# How to tune the mean nearest-neighbour distance of MgZn2Te3 (Cm) through the strain along [100] under uniaxial stress

For MgZn2Te3 (Cm), we want to find the strain along [100] under uniaxial stress at which the mean nearest-neighbour distance comes to 2.674 Å, within 0.001 Å. We answer this with calculations using PET-MAD-S 1.6 in UPET. Only the following settings are open to us for calculations: 0, +1, +2 and +3 %. Any answer must come from one of these.

To start, we run the calculation at 0 %. It gives 2.670 Å. The value so far is too low. We know that stretching a crystal usually moves its atoms apart, so the next setting should lie on the side this points to. We try +1 %, which gives 2.674 Å. This is within the tolerance, so we stop. In total the search needed two runs.